### Biaxial strain in the (11-20) plane and the density of GePb (wurtzite)

This section asks one question. What biaxial strain in the (11-20) plane gives GePb (wurtzite) a density of 7.41 g/cm³, within 0.01 g/cm³? Runs with PET-OMAD-S in UPET settle it. Only the settings -0.75, 0, +0.75 and +1.5 % are available for runs.

First, a run at 0 %. It gives 7.34 g/cm³. A value that is too low calls for a change of setting. Since stretching a crystal usually lowers its density, the change went toward -0.75 %. This gave 7.40 g/cm³. This meets the target of 7.41 g/cm³ within the tolerance. The search ends after two runs.